Finding the share of K replaced by Na that gave KHS (Pmc2_1) a set reflectance at 589 nm

Task: find the share of K replaced by Na at which the reflectance at 589 nm of KHS (Pmc2_1) reached 6.69 %, within 0.07 %. Calculations were run with G0W0+BSE in VASP. Before these runs, the structures had been relaxed using PBEsol. Only the settings 0, 25, 75 and 100 % were available for runs.

Started at 0 %. Result: 5.24 %. The result of the first run, made at an end of the range of settings, was too low. That left only the settings on one side. 25 % was tried next and gave 5.68 %. A linear estimate placed the target at about 82 %. The run was made at 75 % instead, as the nearest possible setting, and gave 6.49 %. Still short of the target after a step in the right direction, so the setting was moved on to 100 %. Result: 6.86 %. The search stopped without success. Runs at the neighbouring settings 75 % and 100 % fell on either side of the target, 6.69 %, both outside the tolerance. 100 % was the closer, with 6.86 %. By linear interpolation the target corresponded to about 89 %.